Target: a lattice parameter a of 5.670 Å for Zn4TeSe2S (P-42m), within 0.020 Å. Variable: share of Zn replaced by Cd. Method: PET-OMAD-S in UPET. Runs are available only at 0, 25, 50, 75 and 100 %.

The first run, at 50 %, gives 5.915 Å. This is above the target. To find which way to go, a second run follows at 100 %. It gives 6.124 Å. The last change took the value away from the target. At 25 %, on the other side, the result is 5.791 Å. Right direction, too short a step. The next run, at 0 %, gives 5.680 Å. The target was 5.670 Å. This result is within tolerance, and the search stops here.